Finding the strain along [1-100] under uniaxial stress that gives LiTiO2 (R-3m) a chosen volume per atom

The question is: what strain along [1-100] under uniaxial stress brings the volume per atom of LiTiO2 (R-3m) to 9.269 Å³, to within 0.008 Å³? The calculations use PBE in SIESTA. The available settings are -1.6, -0.8, 0, +0.8 and +1.6 %. Values between them cannot be run.

Starting at +0.8 %, the calculation gives 9.307 Å³. At this point the result is too high. It is known that stretching a crystal usually gives it more volume. Applying this, the next setting is 0 %, and the run gives 9.264 Å³. The value is close enough to the target of 9.269 Å³, so no further run is needed. If we interpolate between the runs, the setting for exactly 9.269 Å³ is about +0.093 %.